### Finding a crystal with a chosen bulk modulus among crystals of space group P4/mmm that contain copper

In this example we had 8 crystals of space group P4/mmm that contain copper and wanted to find one with a bulk modulus of 139.12 GPa, within 4.00 GPa. We calculated the bulk modulus with r2SCAN in the unnamed code, one candidate at a time. Before starting, we collected the formation energy of every candidate from earlier calculations, as shown in the following table.

\begin{tabular}{lr}
\hline
candidate & formation energy (eV/atom) \\
\hline
Ta2CuW & 0.0382 \\
CuSnPF & -0.7228 \\
Al5CuRuW & -0.3469 \\
Hf2AlCu & -0.2473 \\
Ti2AlCu & -0.2501 \\
CaCuSe2 & -1.0465 \\
Al8CoCuRu2 & -0.4236 \\
TiAlCu2 & -0.2370 \\
\hline
\end{tabular}

Among crystals of space group P4/mmm that contain copper, a higher formation energy had mostly gone together with a higher bulk modulus in earlier results. This pattern helped us decide which candidate to try. Our first calculation was for CuSnPF, which gave 77.24 GPa. We were below the target. Following the rule of thumb, we tried Ti2AlCu, whose formation energy of −0.2501 eV/atom is higher. The result was 129.66 GPa. From a linear estimate through the last two points, the target lay near a formation energy of −0.1648 eV/atom. The nearest candidate left was TiAlCu2, with −0.2370 eV/atom. Its result was 139.87 GPa. That was close enough, and we had found the crystal we were after.